## Selecting among films that contain selenium by ionisation energy

We search 11 films that contain selenium for one with an ionisation energy of 6.126 eV. A deviation of up to 0.030 eV is accepted. Each candidate is calculated in turn with LDA in CP2K. Before these calculations, the structures were relaxed with another method. That method was PBE.

The following table lists the band gap of the candidates. Each value is taken from earlier calculations.

| candidate | crystal structure | film | band gap (eV) |
|---|---|---|---|
| Cd3SeS2(11-20) | P3m1 | 4.3 Å | 1.994 |
| ZnCdSeS(11-20) | P3m1 | 8.2 Å | 1.683 |
| Cd5Te3Se2(010) | Cm | 4.6 Å | 1.956 |
| Sc4Se2SO3(100) | C2 | 4.4 Å | 1.583 |
| GaCuSe2(110) | I-42d | 8.0 Å | 0.921 |
| Cd3TeSe2(11-20) | P3m1 | 9.0 Å | 1.206 |
| K2CdSiSe4(100) | I-4 | 7.5 Å | 1.410 |
| MgZnSeS(11-20) | P3m1 | 12.1 Å | 2.113 |
| ZnCd3Se2S2(010) | Cm | 8.4 Å | 1.458 |
| Sn4PbSe5(100) | I4/mmm | 8.6 Å | 0.765 |
| BiSb3Te4Se2(010) | Cm | 8.4 Å | 0.894 |

We use a rule from earlier results for films that contain selenium. In these crystals, the ionisation energy mostly rises with the band gap. So a larger band gap points to a higher ionisation energy.

First, Cd5Te3Se2(010) is calculated. Its ionisation energy is 5.758 eV. This result is too low. A crystal with a larger band gap is tried next. That is MgZnSeS(11-20), with a band gap of 2.113 eV. It gives 6.107 eV. This is within the tolerance of the target. This crystal is the one we were looking for.